**A target mean nearest-neighbour distance among crystals that contain chromium**

Which of 11 crystals that contain chromium has a mean nearest-neighbour distance of 2.04 Å, within 0.02 Å? We calculate the mean nearest-neighbour distance for one candidate at a time, using PBE in VASP. The mean atomic mass is already known for every candidate. It is listed below.

```
candidate	structure	mean atomic mass (u)
Ta3Cr3W2N4	P4mm	94
TiVCrN3	P3m1	32
HfCrCN	R3m	64
YCrO4	I4_1/a	34
CrNiC2O6	R-3	23
ScCrAu2O4	P-3m1	69
Sr2VCrO6	P4/mmm	37
Zr2HfCrN4	R3m	59
MgCrF4	Cmmm	25
CrSi	CsCl type	40
TiCrO4	Cmmm	27
```

Among crystals that contain chromium, a higher mean atomic mass has mostly gone with a larger mean nearest-neighbour distance in earlier results. This helps us decide which candidate to try.

First in line is CrSi. The calculated mean nearest-neighbour distance is 2.50 Å.

That is too high, so next we pick a crystal with a lower mean atomic mass: CrNiC2O6, at 23 u. It gives 1.47 Å.

From the last two points, a straight line gives a mean atomic mass of about 32 u for the target. We pick TiVCrN3, whose mean atomic mass of 32 u is nearest, and obtain 2.07 Å.

We are above the target, so the next crystal should have a lower mean atomic mass. TiCrO4 fits, with 27 u, and gives 1.93 Å.

In all, four runs were made, and none produced the crystal we were after. The rule that steered the search, read together with these results, places the wanted mean atomic mass between 27 u and 32 u. No untried candidate has a value there. The closest was TiVCrN3, at 2.07 Å.